This search covers 10 crystals of space group P3m1. We seek an electronic permittivity of 4.01 within 0.10. Each candidate is calculated in turn with PBE in the unnamed code.

Earlier calculations give the band gap of each candidate:

```
candidate  band gap (eV)
YScAlN3              0.4
MgS                  3.4
YAlP2                1.3
ScBN2                2.2
YScInN3              1.2
Al3As2P              1.4
ScAlP2               1.7
YAlGaN3              1.1
Si4SnC5              0.6
ScAl2InN4            1.6
```

Earlier results for crystals of space group P3m1 show that a larger band gap mostly goes with a lower electronic permittivity. This guides the choice.

A first calculation, for YScInN3, gives 9.35. This is too high, so a crystal with a larger band gap is next: MgS, with 3.4 eV. It gives 4.04. The tolerance is met. The search is complete after two runs.